Find the biaxial strain in the (001) plane at which Fe7Co (Im-3m) has an in-plane stress of 2.87 GPa, within 0.60 GPa. The runs use PET-OMat-S in UPET 0.3.1. We may compute the crystal at -2.4, -1.2, +1.2 and +2.4 % and at no other setting.

A first run at −1.2 % yields −2.85 GPa. With the value too low and given that more stretching needs more tensile stress, the search moves to +2.4 %. Result: 5.69 GPa. A linear estimate gives about +1.2 %. The nearest setting that can be run is +1.2 %. It gives 2.94 GPa. The result meets the target 2.87 GPa within the tolerance, so no further run is needed.